I ran PBEsol in VASP to find the pressure at which GaInAs2 (P-4m2) reaches a density of 5.58 g/cm³. The tolerance was 0.02 g/cm³. The settings available to me are 0, 1.5, 3, 4.5 and 6 GPa, and nothing in between.

I started at 3 GPa. That gives 5.72 g/cm³. The current value is too high. The relevant fact here is that pressure raises the density. Following it, the next setting is 0 GPa. That run gives 5.47 g/cm³. Drawing a straight line through the last two points puts the target near 1.3 GPa. The nearest setting I can use is 1.5 GPa. It gives 5.59 g/cm³. That is close enough to the target of 5.58 g/cm³, and I stopped there.